Finding the biaxial strain in the (0001) plane at which MnSe (R-3m) reaches a target density

The question here is at which biaxial strain in the (0001) plane the density of MnSe (R-3m) reaches 5.604 g/cm³, within 0.010 g/cm³. Calculations with MACE-MPA-0 in MACE 0.3.16 are used to answer it. Within this work, runs are possible at -2, -1, 0, +1 and +2 % and at no other settings.

First, +1 % is tried, giving 5.476 g/cm³.

It is known that stretching a crystal usually lowers its density. With the present value too low, the next run therefore uses -1 %, which yields 5.598 g/cm³. The search is complete after two runs, since -1 % gives 5.598 g/cm³, which meets the target.